### Finding the share of O replaced by S that gives MgZnCd2O4 (Amm2) a chosen mean nearest-neighbour distance

For MgZnCd2O4 (Amm2), we look for the share of O replaced by S at which the mean nearest-neighbour distance comes to 2.1455 Å, within 0.0100 Å. Each run is a calculation with PBE in the unnamed code. Calculations are available only at the following settings: 0, 25, 50, 75 and 100 %.

The first run, at 75 %, gives 2.2516 Å. The result is too high, but one run says nothing about the direction. A second run at 25 % gives 2.1137 Å. The target lies between the results at 25 % and 75 %, so the next run is at 50 %, between the two. It gives 2.1448 Å. With this, the target of 2.1455 Å is met within the tolerance, and the search is complete. An interpolation between the runs places a value of exactly 2.1455 Å at roughly 50.2 %.